## ScAlO3 (R3c): minimum direct gap against strain along [0001] under uniaxial stress

This search varies the strain along [0001] under uniaxial stress for ScAlO3 (R3c). The target is a minimum direct gap of 4.773 eV, give or take 0.007 eV. The calculations use PBEsol in VASP. The runs are limited to -3.6, -2.4, -1.2 and 0 %.

The search begins with a run at 0 %, which gives 4.816 eV. The first run at an extreme setting gave a value that was too high. This leaves settings on one side only. We therefore try -1.2 %. The result is 4.809 eV. The value moved toward the target but did not reach it. A run further on, at -2.4 %, gives 4.769 eV. This result meets the target. The search stops after three runs. Between the runs, the interpolated setting for exactly 4.773 eV is about -2.28 %.